At what pressure does the volume per atom of ScGaS3 (P3m1) reach 21.4 Å³, within 0.1 Å³? To be settled by r2SCAN+rVV10 calculations in VASP. Possible settings for the runs: 0, 0.5, 1 and 1.5 GPa only.

Starting at 1 GPa gives 20.8 Å³.
As the value is too low and pressure lowers the volume per atom, the search moves to 0.5 GPa. This gives 21.1 Å³.
Drawing a straight line through the last two points puts the target near 0.00 GPa. The closest setting on offer is 0 GPa. Result: 21.4 Å³.
Inside the tolerance, so search finished. Total: three runs.